Using PBEsol in Quantum ESPRESSO, we look for the pressure at which Hf2TiO6 (I4/mmm) reaches a minimum direct gap of 1.49 eV, allowing a deviation of 0.01 eV. Runs exist for 0, 4, 8 and 16 GPa and for no other settings, so the question has to be answered on this grid.

The search begins at 0 GPa, where the value is 1.47 eV. Since the first run, made at the end of the range, gave a value that was too low, every setting that could raise it lies on the same side. We take 4 GPa next and find 1.49 eV. This result is close enough to the target of 1.49 eV, and the search stops after two runs.